Determination of the strain along [100] under uniaxial stress that sets the transverse strain of Ti3Al5 (Pmmm)

Calculations with PBEsol in VASP determine which strain along [100] under uniaxial stress brings the transverse strain of Ti3Al5 (Pmmm) to 0.640 %, within 0.060 %. Only the settings -2, -1, +1 and +2 % are accessible to the calculations.

Run 1 is made at +1 %. Result: −0.272 %. The current value is too low. Since a crystal that is stretched in one direction usually shrinks across it, the next run moves to −2 %, which gives 0.618 %. This meets the target of 0.640 % within the tolerance, and the search is complete after two runs.